**HfSn3O8 (Cmmm): solving for the pressure at a given volume per atom**

For HfSn3O8 (Cmmm), which pressure brings the volume per atom to 11.105 Å³, within 0.020 Å³? Each trial is a CHGNet 0.3.0 calculation in the chgnet package. The available settings are 0, 1.5, 3 and 4.5 GPa. There are no runs at any other setting.

Starting point: 0 GPa, which gives 11.229 Å³. Current value: too high. The physics says that pressure lowers the volume per atom, so the next setting is 3 GPa, and it yields 11.056 Å³. Draw a straight line through the last two points: it hits the target near 2.2 GPa. We take 1.5 GPa, the closest setting, and get 11.141 Å³. So the target of 11.105 Å³ is bracketed by the neighbours 1.5 GPa and 3 GPa, yet both fall outside the tolerance. That ends the search with no setting found. 1.5 GPa is closest, giving 11.141 Å³. On a straight line between the two, the target would sit at about 2.1 GPa.